Selecting from crystals that contain scandium by formation energy

Among 11 crystals that contain scandium, we look for one with a formation energy of −0.4510 eV/atom, within 0.0600 eV/atom. Each candidate is calculated in turn, using PBE in SIESTA 5.4.2. We already have the volume per atom for each candidate from previous calculations:

```json
[
  {"candidate": "KLi6Sc", "structure": "R-3m", "volume per atom (Å³)": 27.1},
  {"candidate": "Sc3InN", "structure": "Pm-3m", "volume per atom (Å³)": 18.0},
  {"candidate": "CuScO2", "structure": "P4/mmm", "volume per atom (Å³)": 10.8},
  {"candidate": "LaScSi2Ge2", "structure": "P2", "volume per atom (Å³)": 21.3},
  {"candidate": "ScAl2InN4", "structure": "P3m1", "volume per atom (Å³)": 13.0},
  {"candidate": "Sc2AlInN4", "structure": "R-3m", "volume per atom (Å³)": 11.2},
  {"candidate": "ScNbGe2", "structure": "Amm2", "volume per atom (Å³)": 18.3},
  {"candidate": "Sc2ZrHf5N2", "structure": "Amm2", "volume per atom (Å³)": 18.7},
  {"candidate": "Li2ScAsS4", "structure": "C2/m", "volume per atom (Å³)": 18.3},
  {"candidate": "LuScGaAu", "structure": "F-43m", "volume per atom (Å³)": 20.8},
  {"candidate": "ScInSi2O7", "structure": "C2/c", "volume per atom (Å³)": 12.1}
]
```

For crystals that contain scandium, previous results suggest that the formation energy is mostly higher where the volume per atom is larger. The choice is guided by this. Our first choice is LuScGaAu. Its formation energy is −0.6983 eV/atom. Since this falls short, we choose a candidate with a larger volume per atom, namely LaScSi2Ge2 (21.3 Å³). Its result is −0.4356 eV/atom. That matches −0.4510 eV/atom within the tolerance, so this crystal is the one sought, found after two runs.